Which of 12 crystals that contain magnesium has a formation energy of -1.570 eV/atom, within 0.100 eV/atom? The formation energy is calculated with PBEsol in the unnamed code, one candidate at a time.

Earlier calculations provide the mean nearest-neighbour distance of every candidate, listed below.

| candidate | mean nearest-neighbour distance (Å) |
|---|---|
| MgCuO2 (P-6m2) | 2.013 |
| Mg2Cd2Se3S (Cm) | 2.531 |
| Mg2CdFeO4 (P4/mmm) | 2.106 |
| Mg2CdWTe6 (Pmmn) | 2.760 |
| Mg2GeSnAs4 (I-4) | 2.504 |
| Mg3In2O5F2 (I4/mmm) | 2.060 |
| SrMg2F6 (P-3m1) | 2.112 |
| MgPbTeSe (R3m) | 2.910 |
| Mg5SeS4 (C2/m) | 2.579 |
| Mg7PbTe2Se6 (Amm2) | 2.616 |
| MgHfTiO5 (Amm2) | 1.953 |
| MgCd2Te3 (P3m1) | 2.798 |

Among crystals that contain magnesium, those with a larger mean nearest-neighbour distance have mostly had a higher formation energy in earlier results, and the choice of candidates follows this.

For MgPbTeSe, the first candidate, the formation energy is -0.713 eV/atom. Too high. Next is Mg7PbTe2Se6, whose mean nearest-neighbour distance is smaller at 2.616 Å, giving -0.981 eV/atom. A straight line through the last two results puts the target at a mean nearest-neighbour distance of about 1.970 Å. Of those left, MgHfTiO5 comes nearest (1.953 Å) and gives -3.183 eV/atom. A straight line through the last two points calls for a mean nearest-neighbour distance of about 2.439 Å. Mg2GeSnAs4, whose mean nearest-neighbour distance is 2.504 Å, comes nearest and gives -0.248 eV/atom. Since the value is too high, the search moves to a smaller mean nearest-neighbour distance: Mg2CdFeO4 (2.106 Å), giving -1.269 eV/atom. By a straight line through the last two results, the target lies at a mean nearest-neighbour distance of about 1.989 Å. MgCuO2 (2.013 Å) is nearest and yields -1.600 eV/atom. With the result inside the tolerance of the target, this crystal is the one sought. The search took six runs.